Finding the strain along [001] under uniaxial stress at which BeBrCl (Pbam) reaches a given volume per atom

Our task is to locate the strain along [001] under uniaxial stress that brings the volume per atom of BeBrCl (Pbam) to 25.03 Å³, within 0.01 Å³, by means of MACE-MPA-0+D3(BJ) calculations in MACE 0.3.16. Calculations are available only at the following settings: -3, -2, -1 and 0 %.

The calculation at 0 %, our starting point, gives 25.23 Å³. We know from physics that stretching a crystal usually gives it more volume. With the present value too high, the appropriate next setting is -2 %, and the calculation there gives 25.03 Å³. This agrees with the target within the tolerance, and the search concludes.